A lattice parameter a of 4.1519 Å, within 0.0050 Å, was sought for SrAl2Si2 (P-3m1) by varying the pressure. All runs were performed with PBE in GPAW. No settings other than 0, 1.5, 3 and 6 GPa can be used in the calculations.

A first run was made at 0 GPa and gave 4.2095 Å. Because pressure usually shortens the lattice parameters, a value that is too high indicates on which side the next setting should lie. Accordingly, 1.5 GPa was tried, with a result of 4.1795 Å. By a linear estimate, the target is reached at about 2.9 GPa. The run at the nearest setting, 3 GPa, yielded 4.1527 Å. With this, the target was reached to within the tolerance after three runs in total.

In the following table, each run is listed in the order of its execution.

\begin{tabular}{lr}
\hline
pressure (GPa) & a (Å) \\
\hline
0 & 4.2095 \\
1.5 & 4.1795 \\
3 & 4.1527 \\
\hline
\end{tabular}